We look for a crystal with a bulk modulus of 65.8 GPa, allowing 5.0 GPa. There are 15 candidates, all crystals that contain aluminium. The calculations use PBEsol in GPAW, one candidate at a time. Each candidate has a known volume per atom from earlier calculations. See the table.

```
candidate,structure,volume per atom (Å³)
Al2GaInSe6,R3,21.75
AlCu3,Cu3Au type,12.11
CaAl2S4,spinel,20.75
MnAl2,fluorite,16.71
AlInCu2Te4,I-4,28.12
NbAlCo2,P4/mmm,12.49
Al2SbP,P-4m2,24.49
Al3In,Cu3Au type,18.52
Al7Ag,Cmmm,16.33
AlB2As3,Imm2,16.40
Li2AlPt,F-43m,13.63
Al2BAsP2,I-4m2,18.00
TiAlWMo,P4mm,15.46
Al4As3P,I-42m,22.32
AlGa2Sb3,P3m1,28.73
```

For crystals that contain aluminium, those with a larger volume per atom mostly have a lower bulk modulus. This guides the choice. Start with Al2BAsP2. The result is 97.5 GPa. Too high. Next is Al2GaInSe6, whose volume per atom is larger (21.75 Å³). The result is 75.2 GPa. From the last two results, a straight line points to a volume per atom near 23.33 Å³. Al4As3P is nearest among the rest, at 22.32 Å³. It gives 75.8 GPa. Al4As3P went the wrong way, against the rule of thumb. The volume per atom alone does not decide the result. We continue. A larger volume per atom should lower the result, so Al2SbP (24.49 Å³) is calculated next, giving 67.7 GPa. This crystal matches the target. The search ends.